Screening of crystals that contain sodium by formation energy

Among 14 crystals that contain sodium, the aim is to find one whose formation energy equals -0.90 eV/atom to within 0.10 eV/atom. Candidates are calculated one after another with PBEsol in VASP 6.6.1.

For each candidate, the volume per atom is known from earlier calculations and is given below.

| candidate | volume per atom (Å³) |
|---|---|
| Na3Sb (P6_3/mmc) | 28.839 |
| NaBO2 (I-42d) | 8.518 |
| Na6ZnGe2 (C2/m) | 24.663 |
| Na2Ni3SbO8 (R-3m) | 11.193 |
| KNa3Br2O (Immm) | 24.473 |
| NaLaTi2Se6 (P4/mmm) | 23.998 |
| NaLiV2O6 (C2/c) | 13.469 |
| Na2AgSn (F-43m) | 21.711 |
| Cs2NaScF6 (Fm-3m) | 16.986 |
| NaAgCl2 (P4/mmm) | 20.802 |
| NaFeO2 (C2/m) | 10.380 |
| Na2LiMnF6 (Fm-3m) | 11.540 |
| Na10In2Se7S (Pm) | 25.547 |
| NaAg4Sb2 (R-3m) | 21.884 |

Among crystals that contain sodium, a larger volume per atom mostly goes with a higher formation energy, according to earlier results. The search makes use of this.

The search starts with Na2Ni3SbO8, whose formation energy comes out as -1.19 eV/atom. Too low a value calls for a larger volume per atom, so NaLiV2O6 (13.469 Å³) follows. It gives -2.39 eV/atom. With NaLiV2O6, the result moved away from the target. The volume per atom is therefore not all that counts, and further candidates are needed. Because the result is too low, KNa3Br2O is calculated next. Its volume per atom of 24.473 Å³ is larger, and it yields -1.47 eV/atom. To raise the value, the next candidate is Na3Sb, with a larger volume per atom of 28.839 Å³. Its result is -0.42 eV/atom. The last two results, joined by a straight line, point to a volume per atom of about 26.843 Å³. Na10In2Se7S, with 25.547 Å³, is the closest remaining candidate and gives -0.97 eV/atom. This is the crystal that was looked for, and the search ends.